Selecting from lithium-doped crystals by their maximum gaps near the Fermi level

Calculations with PBE, carried out in the unnamed code for one candidate after another, are used to find which of 8 lithium-doped crystals has a maximum gap near the Fermi level of 0.539 eV within 0.060 eV.

Each candidate has a distance to the site's neighbours known from earlier calculations. These values appear in the following table.

| candidate | crystal structure | defect | mean distance to neighbours (Å) |
|---|---|---|---|
| Zn2Al3InO8 | Cm | Li-doped, cell of 28 atoms | 1.974 |
| CdS | I-4m2 | Li-doped, +2% biaxial strain in the (001) plane, cell of 32 atoms | 2.484 |
| NaCuO2 | C2/m | Li-doped, cell of 48 atoms | 2.307 |
| MgZnCdO3 | P3m1 | Li-doped, cell of 24 atoms | 2.211 |
| ZnHg2Te3 | C2 | Li-doped, cell of 24 atoms | 2.770 |
| CdHgS2 | R3m | Li-doped, cell of 28 atoms | 2.456 |
| Mg3SbAs | Pmm2 | Li-doped, cell of 30 atoms | 3.015 |
| Na2O | antifluorite | Li-doped, cell of 48 atoms | 2.294 |

Previous results for lithium-doped crystals indicate that a larger distance to the site's neighbours mostly comes with a smaller maximum gap near the Fermi level. Candidates are chosen with this in mind.

1. The first candidate is Li-doped Mg3SbAs, whose maximum gap near the Fermi level comes out at 0.337 eV.
2. The result lies below the target. The next candidate therefore has a smaller distance to the site's neighbours, namely Li-doped ZnHg2Te3 at 2.770 Å, and gives 0.576 eV.

The crystal sought is therefore this one, found within the tolerance of the target after two runs.